The aim is to determine at which strain along [11-20] under uniaxial stress the minimum direct gap of ZnS (wurtzite) reaches 2.14 eV, within 0.01 eV. This is addressed with calculations at the PBE level in GPAW. All calculations used structures that had previously been relaxed with PBEsol. Calculations are available only at -3.6, -2.4, -1.2 and 0 %.

The first run, at 0 %, gives 2.28 eV.

A value that is too high at the very edge of the range leaves only one direction open. Accordingly, −1.2 % is tried next, with a result of 2.25 eV.

The last step moved the value in the right direction but not far enough. The next run is at −2.4 %, further along, and gives 2.20 eV.

A straight line through the two most recent results suggests the target near −3.8 %. The closest available setting is at −3.6 %, and there the value is 2.14 eV.

The value is thus close enough to the target of 2.14 eV, and the search concludes.